We want to find the share of In replaced by Cd at which AlIn5Sb6 (Cm) has a lattice parameter b of 4.60 Å, give or take 0.01 Å. To get there we run PBE calculations in VASP. The settings we can run are 0, 6.67, 10 and 20 %, and those are the only ones available to us.

First we try 10 %. The result is 4.62 Å. The result is too high, and we need a second point to know which way to move. At 6.67 % we get 4.64 Å. Since the last step went the wrong way, we try 20 % on the opposite side and get 4.59 Å. This is close enough to 4.60 Å, and we can stop after three runs.